For 11 crystals of space group P4mm, the aim is to find one with a maximum zone-centre phonon frequency without LO shift of 292.43 cm⁻¹ (tolerance 9.00 cm⁻¹). The maximum zone-centre phonon frequency without LO shift was obtained one candidate at a time, using PET-OMAD-S in UPET.

From earlier calculations, volume per atom is available for every candidate and is given in the table below.

| candidate | volume per atom (Å³) |
|---|---|
| BaSrTi2O6 | 12.243 |
| KNaAl2Ge2 | 23.460 |
| BaCu2AsP | 23.200 |
| SrMg2AsP | 26.618 |
| SrHfSb2Se2 | 25.090 |
| TiAlAg2 | 16.109 |
| TiCuIrW | 14.270 |
| SrHfSb2S2 | 23.741 |
| TaAlCoRu | 13.587 |
| Ti3Ta2Al11 | 15.597 |
| SrHfSb2Te2 | 27.494 |

Earlier results for crystals of space group P4mm indicate that those with a larger volume per atom mostly have a lower maximum zone-centre phonon frequency without LO shift, and the choice was guided by this.

The first candidate is Ti3Ta2Al11, for which a maximum zone-centre phonon frequency without LO shift of 346.87 cm⁻¹ is obtained. The value is too high. A candidate with a larger volume per atom, TiAlAg2 at 16.109 Å³, was calculated next and yields 305.51 cm⁻¹. As the result is above the target, BaCu2AsP was chosen next for its larger volume per atom (23.200 Å³). This gives 292.11 cm⁻¹. With the target of 292.43 cm⁻¹ matched within tolerance, the search ends at this crystal after three runs.